### Data for Si7GeSn4 (Pm): volume per atom against biaxial strain in the (001) plane

At which biaxial strain in the (001) plane does the volume per atom of Si7GeSn4 (Pm) reach 23.809 Å³, within 0.050 Å³? This is determined by calculations with PET-OMAD-S in UPET 0.3.1. No settings other than -3, -2, -1 and 0 % were considered in the calculations.

The value obtained in the first run, at −3 %, is 23.474 Å³. The next run used −1 %, which gave 24.144 Å³. This setting was chosen on the side indicated by physics, since stretching a crystal usually gives it more volume and the preceding value was too low. The last two runs, joined by a straight line, place the target at about −2.0 %. At −2 %, the nearest setting available, 23.805 Å³ is obtained. The target 23.809 Å³ is thereby reached within the tolerance, and no further runs were made.